To identify which of 9 indium-doped crystals has a maximum gap near the Fermi level of 1.3 eV within 0.1 eV, we compute the maximum gap near the Fermi level of individual candidates sequentially with PBEsol in the unnamed code. The distance to the site's neighbours of each candidate, known from earlier calculations, is listed below.

| candidate | crystal structure | defect | mean distance to neighbours (Å) |
|---|---|---|---|
| MgZnGe2O6 | R3 | In-doped, cell of 40 atoms | 2.103 |
| ZnH4SeN2 | P2_1 | In-doped, cell of 32 atoms | 2.355 |
| ZnGeO3 | Pnma | In-doped, cell of 40 atoms | 2.111 |
| Cs2TeCl6 | Fm-3m | In-doped, cell of 36 atoms | 2.528 |
| ZnGa2S4 | – | In-doped, sheet, cell of 28 atoms | 2.589 |
| GaAs | wurtzite | In-doped, cell of 36 atoms | 2.590 |
| TiZnO3 | R3c | In-doped, cell of 40 atoms | 2.171 |
| MgHfTiO5 | Amm2 | In-doped, cell of 48 atoms | 2.133 |
| Bi2SeO2 | I4/mmm | In-doped, cell of 25 atoms | 2.251 |

For indium-doped crystals, prior data suggest that the distance to the site's neighbours and the maximum gap near the Fermi level move in opposite directions: a larger distance to the site's neighbours mostly coincides with a smaller maximum gap near the Fermi level. This relation is used to guide the search.

For the first candidate, In-doped ZnH4SeN2, the calculation yields 1.5 eV. The value lies above the target. The next candidate, In-doped Cs2TeCl6, has a larger distance to the site's neighbours of 2.528 Å and gives 2.6 eV. For In-doped Cs2TeCl6, the value departed from the target against expectation, so the distance to the site's neighbours alone does not determine the outcome. The search proceeds nonetheless. With the result too high, In-doped GaAs is selected for its larger distance to the site's neighbours (2.590 Å). Its calculated value is 0.3 eV. A linear estimate from the two most recent results suggests a distance to the site's neighbours of approximately 2.563 Å. The nearest remaining candidate is In-doped ZnGa2S4, with 2.589 Å, which yields 1.3 eV. This identifies the crystal sought, and no further candidates need to be examined.